**Elastic constant C11 across crystals of space group R3m: search for a target value**

This search looks for a crystal with an elastic constant C11 of 390.2 GPa, within 6.0 GPa, among 12 crystals of space group R3m. Each candidate in turn gets a SevenNet-0+D3(BJ) calculation in SevenNet.

From earlier calculations, the mean nearest-neighbour distance of every candidate is already known:

| candidate | mean nearest-neighbour distance (Å) |
|---|---|
| Si6GeC7 | 1.89 |
| Mg2Zn5Te6S | 2.60 |
| Bi3SbS6 | 2.76 |
| Bi2Te3 | 3.10 |
| AlGa4As4P | 2.42 |
| BiSbTe2S | 2.97 |
| MgCdS2 | 2.46 |
| GaAlAs2 | 2.45 |
| AlGa4As5 | 2.46 |
| Al2AsP | 2.38 |
| Al4TeSeS2 | 2.43 |
| AlInCdO4 | 2.01 |

The choice follows a trend in earlier results for crystals of space group R3m: where the mean nearest-neighbour distance is larger, the elastic constant C11 is mostly lower.

1. The search begins with Bi2Te3. Its elastic constant C11 comes out at 49.7 GPa.
2. To bring the result up toward the target, we choose a smaller mean nearest-neighbour distance: Si6GeC7 with 1.89 Å, giving 393.0 GPa.

With this result, the crystal matches the target, and the search finishes.